# Strain along [0001] under uniaxial stress and the minimum direct gap of Zn4TeSeS2 (P3m1)

At which strain along [0001] under uniaxial stress does the minimum direct gap of Zn4TeSeS2 (P3m1) reach 0.69 eV, within 0.02 eV? Calculations with PBE+D3 in SIESTA answer this. These calculations start from structures relaxed beforehand with PBEsol. Only the settings 0, +1.5, +3 and +4.5 % are available for runs.

First, a run at +4.5 %. It gives 0.22 eV.

The search started from an extreme setting. That run gave a value that was too low. All remaining settings therefore lie on one side. The next choice was +3 %, which gave 0.40 eV.

A linear estimate from the last two runs points to about +0.6 %. We run the closest setting, 0 %, and get 0.68 eV.

The result lies within the tolerance. No further runs are needed.